We want a crystal with a surface energy of 0.53 J/m², to within 0.05 J/m², from a list of 12 films that contain indium. The calculations, with MACE-MPA-0 in MACE 0.3.16, go one candidate at a time.

Previous calculations have established the mean nearest-neighbour distance of every candidate. These values are collected in the following table.

```json
[
  {"candidate": "GaInSbAs(11-20)", "crystal structure": "P3m1", "film": "8.6 Å", "mean nearest-neighbour distance (Å)": 2.56},
  {"candidate": "Sc3InN4(010)", "crystal structure": "C2/m", "film": "6.4 Å", "mean nearest-neighbour distance (Å)": 2.09},
  {"candidate": "LiInO2(11-20)", "crystal structure": "R-3m", "film": "6.4 Å", "mean nearest-neighbour distance (Å)": 2.03},
  {"candidate": "Al5InAs3P3(010)", "crystal structure": "Cm", "film": "17.9 Å", "mean nearest-neighbour distance (Å)": 2.41},
  {"candidate": "Al2GaInP4(010)", "crystal structure": "Cm", "film": "3.9 Å", "mean nearest-neighbour distance (Å)": 2.34},
  {"candidate": "ScInN2(110)", "crystal structure": "P4/mmm", "film": "6.9 Å", "mean nearest-neighbour distance (Å)": 2.25},
  {"candidate": "GaInP2(100)", "crystal structure": "Pmn2_1", "film": "10.0 Å", "mean nearest-neighbour distance (Å)": 2.41},
  {"candidate": "GaInO3(001)", "crystal structure": "C2/m", "film": "11.9 Å", "mean nearest-neighbour distance (Å)": 1.92},
  {"candidate": "YScIn2N4(11-20)", "crystal structure": "R-3m", "film": "5.0 Å", "mean nearest-neighbour distance (Å)": 2.27},
  {"candidate": "AlIn2SbP2(100)", "crystal structure": "Imm2", "film": "10.5 Å", "mean nearest-neighbour distance (Å)": 2.51},
  {"candidate": "GaIn2Sb2As(010)", "crystal structure": "Cm", "film": "4.5 Å", "mean nearest-neighbour distance (Å)": 2.59},
  {"candidate": "SrIn2SbP(11-20)", "crystal structure": "P6_3mc", "film": "4.4 Å", "mean nearest-neighbour distance (Å)": 2.73}
]
```

In earlier results for films that contain indium, the mean nearest-neighbour distance and the surface energy have mostly moved in opposite directions, so that a larger mean nearest-neighbour distance meant a lower surface energy. The search follows this trend.

For GaInSbAs(11-20), tried first, the surface energy is 0.40 J/m².

To bring the value up toward the target, we take AlIn2SbP2(100), with a smaller mean nearest-neighbour distance of 2.51 Å. Its result is 0.50 J/m².

The search stops at AlIn2SbP2(100), whose result of 0.50 J/m² meets the target, after two runs.